Searching crystals that contain aluminium for a wanted bulk modulus

There are 12 crystals that contain aluminium to choose from. We look for one with a bulk modulus of 114.2 GPa, within 3.0 GPa. The bulk modulus is calculated with EAM in LAMMPS 22 Jul 2025, one candidate at a time.

The table below lists the mean nearest-neighbour distance of each candidate from earlier calculations.

| candidate | structure | mean nearest-neighbour distance (Å) |
|---|---|---|
| Al2Co5Pt | R-3m | 2.48 |
| AlNiCuPt | F-43m | 2.54 |
| Al2Cu2Ag | R3m | 2.72 |
| TiAlCu | P3m1 | 2.72 |
| Al7Ag | R-3m | 2.86 |
| AlCo | CsCl type | 2.42 |
| Al3Ag | I4/mmm | 2.87 |
| Al7Ag | Cmmm | 2.86 |
| AlMo3 | Immm | 2.72 |
| Al2NiCuPt | P3m1 | 2.48 |
| Al5Ni | P4/mmm | 2.76 |
| AlNiCu2Ag | Pm | 2.60 |

We know something about crystals that contain aluminium from earlier results. When their mean nearest-neighbour distance rises, their bulk modulus mostly falls. So a candidate with a larger mean nearest-neighbour distance likely has a lower bulk modulus.

The first calculation is for Al7Ag (R-3m). It gives 83.9 GPa.

The result is below the target. The next candidate should have a smaller mean nearest-neighbour distance. We take Al2Cu2Ag, whose mean nearest-neighbour distance is 2.72 Å. It gives 113.2 GPa.

The tolerance is met. We have found the crystal we were looking for.